## Finding the biaxial strain in the (001) plane that gives SrCaF4 (P4/mmm) its target mean nearest-neighbour distance

We want the biaxial strain in the (001) plane at which the mean nearest-neighbour distance of SrCaF4 (P4/mmm) comes to 2.423 Å, give or take 0.002 Å. Calculations with HSE06 in the unnamed code should tell us. For this study, runs are limited to -3, -2, -1 and 0 %, with nothing in between.

At −2 %, the first result is 2.413 Å.

So far the result is too low. We know that stretching a crystal usually moves its atoms apart, so that points to −1 % as the next setting. It gives 2.424 Å.

That result is within the tolerance, which wraps up the search after two runs.